The aim is to find the biaxial strain in the (001) plane at which the volume per atom of VCoSi (Pnma) reaches 11.815 Å³, to within 0.010 Å³. This is answered with PET-OMAD-S calculations in UPET 0.3.1. Calculations can be run only at the following settings: -1, -0.5, 0, +0.5 and +1 %.

The search begins at 0 %, where the value is 11.660 Å³. The value so far is too low. Since stretching a crystal usually gives it more volume, the next setting lies on the side this indicates, and +1 % gives 11.812 Å³. The target is reached to within tolerance, and the search ends.